## A target elastic constant C33 among crystals of space group I-4m2

We seek, among 12 crystals of space group I-4m2, a crystal whose elastic constant C33 equals 276 GPa to within 10 GPa. Each candidate is computed in turn with PBEsol in VASP.

Earlier calculations give the volume per atom of each candidate, as listed below.

| candidate | volume per atom (Å³) |
|---|---|
| Hg5SeS4 | 26.20 |
| ZnCd2S3 | 22.82 |
| Al3As2N | 17.70 |
| AlGa2P2N | 16.95 |
| SnSiO4 | 11.21 |
| Zn3TeSe2 | 24.19 |
| Si2Ge | 20.99 |
| GaB2PN2 | 9.54 |
| Zn3Te2Se | 26.04 |
| ZrHf2TiN4 | 11.04 |
| HfNiRuSi2 | 14.11 |
| Al2GaP2N | 16.31 |

Guided by earlier results for crystals of space group I-4m2, in which a larger volume per atom mostly accompanies a lower elastic constant C33, the search picks candidates accordingly. The calculation for Hg5SeS4 comes first and returns 68 GPa. Since the value is too low, Al3As2N is tried next, having a smaller volume per atom of 17.70 Å³. It yields 110 GPa. Next is SnSiO4, whose volume per atom of 11.21 Å³ is smaller. Its result is 283 GPa. With this, the crystal sought is found after three runs.